Question: at which pressure does the density of Mg2Zn5O7 (R3m) reach 5.45 g/cm³, within 0.02 g/cm³? Calculations with LDA in CP2K 2026.2 are used to answer it. Runs are available only at 0, 4, 8, 12 and 16 GPa.

Run 1 was made at 0 GPa and gave 4.99 g/cm³. The value so far is too low. Since pressure raises the density, the next run moves to 4 GPa, which gives 5.12 g/cm³. From the last two points, a linear estimate places the target at about 14.2 GPa. The run at 16 GPa, the closest setting, returns 5.46 g/cm³. This lies within tolerance of the target of 5.45 g/cm³, and the search ends after three runs.

For reference, the runs are tabulated here in the sequence in which they were carried out.

| pressure (GPa) | density (g/cm³) |
|---|---|
| 0 | 4.99 |
| 4 | 5.12 |
| 16 | 5.46 |